# Determining the biaxial strain in the (001) plane that yields a target volume per atom in Sc2TaVO8 (I-4)

For Sc2TaVO8 (I-4), the biaxial strain in the (001) plane is to be found at which the volume per atom equals 10.32 Å³ within 0.02 Å³. To this end, a series of calculations is performed in the unnamed code with r2SCAN. Runs were possible at -3, -2, -1 and 0 % only, and the discussion below is confined to these settings.

A first run is made at 0 %, yielding 10.69 Å³. At -2 %, the calculation gives 10.43 Å³. This setting was selected because the preceding value was too high and because stretching a crystal usually gives it more volume. From the last two runs, a linear estimate gives about -2.8 %. Of the available settings, -3 % lies closest, and it yields 10.31 Å³. This lies within the tolerance, and the search therefore ends after three runs.